**Finding a crystal with a given electron affinity among films with (11-20) faces**

optB86b-vdW calculations in VASP 6.6.1 are run on 9 films with (11-20) faces, one at a time, until one shows an electron affinity of 4.430 eV within 0.020 eV. The crystal structures had been relaxed with PBE before these calculations. Known band gaps from earlier calculations, one per candidate:

| candidate | crystal structure | film | band gap (eV) |
|---|---|---|---|
| Ga2SbAs(11-20) | P3m1 | 8.4 Å | 1.0 |
| Li5Ga5Te8Se2(11-20) | – | 11 Å, Se at the surface | 0.7 |
| LaTiTaO6(11-20) | P312 | 10.5 Å | 2.8 |
| SiGe2Sn(11-20) | R3m | 8.4 Å, H-capped | 0.9 |
| Al2InN3(11-20) | P3m1 | 9.8 Å | 1.1 |
| GaIn2As3(11-20) | – | 11 Å, As at the surface | 0.6 |
| Pb5TeS4(11-20) | R-3m | 4.3 Å | 1.6 |
| ScAlAs2(11-20) | R-3m | 7.6 Å | 0.2 |
| CdSnTe2(11-20) | R-3m | 4.4 Å | 0.8 |

Among films with (11-20) faces, a larger band gap has mostly gone with a smaller electron affinity in earlier results, and the search uses this.

We begin with SiGe2Sn(11-20). Its electron affinity comes out as 3.809 eV. This is too low, so the next candidate has a smaller band gap: GaIn2As3(11-20), at 0.6 eV. It gives 4.423 eV. This crystal is the match, and the search concludes.